# Searching among crystals with the wurtzite structure for a given lattice parameter a

Task: among 12 crystals with the wurtzite structure, find one with a lattice parameter a of 4.362 Å ± 0.060 Å. Each candidate is calculated separately with SevenNet-l3i5+D3(BJ) in SevenNet.

The mean atomic mass of each candidate, known beforehand, is listed below.

\begin{tabular}{lr}
\hline
candidate & mean atomic mass (u) \\
\hline
CdSe & 95.7 \\
AlP & 29.0 \\
InAs & 94.9 \\
AlAs & 51.0 \\
ZnS & 48.7 \\
CuH & 32.3 \\
GaAs & 72.3 \\
BeO & 12.5 \\
CdS & 72.2 \\
InSb & 118.3 \\
BeSe & 44.0 \\
ZnO & 40.7 \\
\hline
\end{tabular}

Earlier results for crystals with the wurtzite structure show that those with a higher mean atomic mass mostly have a larger lattice parameter a. This guides the choice of candidates.

1. First run: AlAs, giving 4.005 Å.
2. The value falls short of the target, so the next candidate has a higher mean atomic mass. CdS, at 72.2 u, gives 4.148 Å.
3. The linear estimate is a mean atomic mass of about 103.9 u. Of the remaining candidates, CdSe comes closest with 95.7 u, and it gives 4.330 Å.

This is the crystal that was looked for. Total: three runs.